### Search over biaxial strain in the (100) plane for a prescribed volume per atom of TiSi2O6 (C2)

Objective: find the biaxial strain in the (100) plane at which the volume per atom of TiSi2O6 (C2) reaches 15.15 Å³ within 0.04 Å³. Each run is a PET-OMAD-S calculation in UPET. Runs are available only at the following settings: -1, 0, +1 and +2 %.

First run: setting 0 %, result 14.84 Å³. As stretching a crystal usually gives it more volume, a value that is too low indicates on which side to continue. The next run uses +2 % and yields 15.41 Å³.

The last two results, joined by a straight line, put the target near +1.1 %. The run is made at +1 %, the closest available setting, and gives 15.17 Å³. This value lies within the tolerance around the target of 15.15 Å³, so the search stops here.